**Finding the share of Si replaced by Bi that gives Ti3PdSi4 (Pm) a specified lattice parameter c**

For Ti3PdSi4 (Pm), the share of Si replaced by Bi is sought at which the lattice parameter c equals 6.87 Å within a tolerance of 0.03 Å. The calculations are done with MACE-MPA-0 in MACE 0.3.16. The settings for which runs can be made are limited to 0, 6.25, 12.5 and 25 %. Values between or beyond these cannot be calculated.

The search begins at 25 %, where the result is 7.13 Å.

The first run, at the extreme setting, gave a value that was too high, which leaves only one direction open. The run at 12.5 % comes next and yields 6.88 Å.

The target is thus met within the tolerance, and the search concludes after two runs.